### Search among crystals that contain nitrogen for a target Young's modulus

Among 11 crystals that contain nitrogen, which one has a Young's modulus of 241.88 GPa, within 4.00 GPa? PET-OMAD-S+D3(BJ) calculations in UPET 0.3.1 are run for one candidate at a time. Known volume per atom, taken from earlier calculations, per candidate:

| candidate | volume per atom (Å³) |
|---|---|
| InN (zinc blende) | 15.24 |
| ScInN2 (I4_1/amd) | 11.61 |
| Y2Sc4GaInN8 (Pm) | 11.59 |
| In2BN3 (Cmc2_1) | 11.14 |
| Y2Al2Ga3N7 (R3m) | 10.23 |
| YAl4N5 (I4/m) | 9.50 |
| Hf3Si3N8 (C2) | 11.31 |
| GaInN2 (R-3m) | 10.77 |
| ZnSiN2 (P3m1) | 10.26 |
| Ga4InN5 (I-4m2) | 11.92 |
| Sc2AlGaInN5 (Cm) | 10.38 |

For crystals that contain nitrogen, earlier results indicate that the Young's modulus is mostly lower where the volume per atom is larger. The search uses this to decide which candidate to try. Starting with Hf3Si3N8 gives a Young's modulus of 203.77 GPa. That is too low. So the next candidate has a smaller volume per atom: Sc2AlGaInN5, with 10.38 Å³. It gives 311.67 GPa. A linear estimate from the last two results gives a volume per atom of about 10.98 Å³. The nearest candidate left is In2BN3 (11.14 Å³). Result: 244.50 GPa. That matches 241.88 GPa. Search done after three runs.